## Adjustment of biaxial strain in the (111) plane to set the volume per atom of CsPbBr3 (cubic perovskite)

Calculations with PBEsol in VASP 6.6.1 were used to find the biaxial strain in the (111) plane giving CsPbBr3 (cubic perovskite) a volume per atom of 40.02 Å³, within 0.06 Å³. Runs were possible only at the following settings: -1.5, 0, +1.5 and +3 %.

The first run, at 0 %, gave 40.37 Å³. Because stretching a crystal usually gives it more volume and the value so far was too high, the setting -1.5 % was tried next. It gave 40.00 Å³.

With this the target was reached within the tolerance. The search took two runs in total. Interpolation between the runs put the exact value of 40.02 Å³ at about -1.42 %.